We want to find the strain along [0001] under uniaxial stress at which Al3GaAsP3 (R3m) has a volume per atom of 21.64 Å³, to within 0.02 Å³, using MACE-MPA-0 calculations in MACE. Calculations are available only at the following settings: -1.2, 0, +1.2 and +2.4 %.

Starting at 0 %, the result is 21.36 Å³.

The value so far is too low. Since stretching a crystal usually gives it more volume, the next setting to try is +2.4 %, which gives 21.63 Å³. At +2.4 % we obtain 21.63 Å³, which meets the target. The search needed two runs.